# Finding the share of Mg replaced by Ca that gives Mg4CdO5 (Immm) a set lattice parameter c

Find, with PBEsol in VASP 6.6.1, the share of Mg replaced by Ca that gives Mg4CdO5 (Immm) a lattice parameter c of 15.5740 Å within 0.0700 Å. Runs are possible only at 0, 25, 50, 75 and 100 %.

At 50 %: 16.2043 Å. Too high, so a probe at 0 % follows and gives 15.3870 Å. Between 0 % and 50 % the target is crossed. At 25 %: 15.7155 Å. No setting meets the tolerance. 0 % and 25 % are neighbours whose results bracket 15.5740 Å, and the closer one is 25 % (15.7155 Å). Linear interpolation puts the target near 14 %.